The task is to find the biaxial strain in the (0001) plane giving Ga2In2SeS3 (P3m1) a minimum direct gap of 0.675 eV, to within 0.010 eV. Runs are done with PBE+D3(BJ) in VASP. Only the settings 0, +0.5, +1 and +1.5 % are available for runs.

Run 1 at 0 % gives 0.860 eV.

Since the first run, at an extreme setting, came out too high, settings on only one side are left. Next: +1 %, giving 0.675 eV. With 0.675 eV at +1 %, the target is met after two runs.